The question was at which biaxial strain in the (110) plane the density of SrSi2 (I4_1/amd) comes to 3.199 g/cm³, within 0.010 g/cm³. I answered it by calculations with RPBE in SIESTA. Please keep in mind that the runs are restricted to -3, -1.5, 0, +1.5 and +3 %.

The calculation at 0 %, the first of the series, gave 3.341 g/cm³. With the result too high, I relied on the fact that stretching a crystal usually lowers its density. That points towards +3 %, which gave 3.193 g/cm³.

With this result the target is met within the tolerance, after two runs. Interpolating between the runs, exactly 3.199 g/cm³ would be reached at about +2.88 %.